This section identifies which of 11 crystals of space group R3m that contain selenium reaches a volume per atom of 26.39 Å³ to within 0.20 Å³. Each candidate is calculated in turn with rVV10 in VASP 6.6.1.

The candidates and their known mean atomic mass are as follows.

| candidate | mean atomic mass (u) |
|---|---|
| InBiTe2Se | 131.6 |
| GeSb2Te3Se | 111.1 |
| ScSbSe3 | 80.7 |
| AlInTe2Se | 95.2 |
| ZnSnTeSe | 97.7 |
| GeBi2Te2Se2 | 129.1 |
| GePbSe2 | 109.4 |
| InSbSe3 | 94.7 |
| CdSnTeSe | 109.4 |
| InSe | 96.9 |
| Sc2GeSe4 | 68.3 |

For crystals of space group R3m that contain selenium, earlier results indicate that the volume per atom is mostly larger where the mean atomic mass is higher. This trend guides the search. For InSbSe3, the first candidate, the volume per atom comes out as 27.49 Å³. Being above the target, the result calls for a lower mean atomic mass. The next candidate, ScSbSe3 at 80.7 u, gives 26.45 Å³. This crystal meets the target, and no further candidates are examined.